**Screening crystals of space group Fm-3m for a target degree of spin polarisation near the Fermi level**

The task here is to pick out, from 12 crystals of space group Fm-3m, one with a degree of spin polarisation near the Fermi level of 84.1 % to within 2.0 %. The degree of spin polarisation near the Fermi level is calculated one crystal after another, using r2SCAN in VASP. For each candidate, the mean nearest-neighbour distance from earlier calculations is as follows.

| candidate | mean nearest-neighbour distance (Å) |
|---|---|
| Mg2FeF6 | 2.0810 |
| Ba2CoMoO6 | 2.1352 |
| Mg2FeCl6 | 2.5416 |
| Sr2WMoO6 | 2.1405 |
| CoPb2TeO6 | 2.1121 |
| Sr2CrSnO6 | 2.1032 |
| Ba2FeMoO6 | 2.1472 |
| Ca2CoWO6 | 2.0871 |
| La2MnAlSe6 | 2.6597 |
| Mg2FeBr6 | 2.7139 |
| HfFeIr6 | 2.7488 |
| Co7W | 2.5076 |

Earlier results for crystals of space group Fm-3m show that those with a larger mean nearest-neighbour distance mostly have a lower degree of spin polarisation near the Fermi level. That guides which candidate to try. Candidate 1 is La2MnAlSe6, with a degree of spin polarisation near the Fermi level of 75.6 %. That's too low, so next is a crystal with a smaller mean nearest-neighbour distance: Mg2FeCl6, at 2.5416 Å. It gives 84.5 %. So this crystal is the one, and no further candidates need checking.